Finding a crystal with the wanted effective electron mass among crystals that contain arsenic

We search 12 crystals that contain arsenic for one with an effective electron mass of 0.52 mₑ, within 0.02 mₑ, and calculate each candidate in turn with LDA in VASP 6.6.1. The crystal structures used here are relaxed beforehand with PBE.

The following table gives the band gap of the candidates, taken from earlier calculations.

| candidate | band gap (eV) |
|---|---|
| Sb2AsPO10 (C2) | 2.099 |
| SbAsO5 (C2/c) | 1.777 |
| PbAs2S4 (Pnma) | 0.699 |
| Al3GaB2As6 (Cm) | 0.307 |
| Al2Ga2InAs5 (Cm) | 0.360 |
| Al12Sb2As9P (Pm) | 1.098 |
| Li2TaAsO6 (R-3) | 2.546 |
| ScGaAs2 (R3m) | 0.595 |
| Al3Ga2AsP4 (R3m) | 1.119 |
| Ta2SbAsO8 (Pnn2) | 2.784 |
| LiGaAsI (R3m) | 0.557 |
| Al3As2P (C222) | 1.234 |

We choose candidates using a trend from earlier results for crystals that contain arsenic: where the band gap is larger, the effective electron mass is mostly larger. Our first calculation, for Al3As2P, yields 0.30 mₑ. We need a higher result, so we take SbAsO5, with a larger band gap of 1.777 eV. The calculation gives 0.44 mₑ. From the last two points, a straight line gave about 2.087 eV for the band gap at the target. Sb2AsPO10, with 2.099 eV, was nearest among those left and gave 0.52 mₑ. That makes this crystal the one we want, and we stop here.